This memo records a search for the biaxial strain in the (0001) plane at which ZnPbNCl (P3m1) has a volume per atom of 22.2 Å³, within 0.1 Å³, using rev-vdW-DF2 in VASP 6.6.1. Runs are available only at the following settings: -3, -1.5, 0, +1.5 and +3 %.

Starting at +1.5 %, the calculation gives 23.5 Å³. The current value is too high. Since stretching a crystal usually gives it more volume, the next run uses 0 %. It gives 22.9 Å³.

From a straight line through the two latest results, the target falls at roughly -1.7 %. The closest available setting is -1.5 %. It yields 22.4 Å³. The step was too small. Going further, to -3 %, gives 21.8 Å³. The results for the adjacent settings -3 % and -1.5 % enclose 22.2 Å³, yet each lies outside the tolerance. The closest result belongs to -1.5 % and amounts to 22.4 Å³. Joining the two results by a straight line gives an estimate of about -2.0 % for the target.